Sn (diamond): the biaxial strain in the (001) plane required for a given strain normal to the plane

The question was at which biaxial strain in the (001) plane the strain normal to the plane of Sn (diamond) reaches 1.0 %, within 0.1 %. It was answered by calculations with PBE in VASP 6.6.1. The settings at which runs are possible are limited to -1, -0.5, +0.5 and +1 %.

A first run was made at +0.5 % and gave −0.5 %. The run so far gave a value that is too low, and a crystal that is stretched in a plane usually gets thinner across it. This points towards −0.5 %, which was run next and gave 0.5 %. A straight line through the last two results gives about −1.00 % for the target. The nearest available setting is −1 %, which gave 1.0 %. This lies within the tolerance, and the search was stopped after three runs.